To find the strain along [010] under uniaxial stress at which Al5Ga2InSb2As6 (Pm) has a band gap of 1.383 eV, within 0.001 eV, a series of HSEsol calculations was run in VASP 6.6.1. The geometries of the crystals come from an earlier relaxation with PBEsol. Runs can be performed at -2, -1, 0, +1 and +2 %, and at no settings in between.

We start at 0 %, where the calculation yields 1.366 eV. The result falls short of the target, and one run is not enough to tell which way to go. At +1 %, the second run yields 1.380 eV.

Moving on in the same direction, the next run at +2 % yields 1.383 eV, as the previous step was not large enough. Since this falls within the tolerance, the search is finished.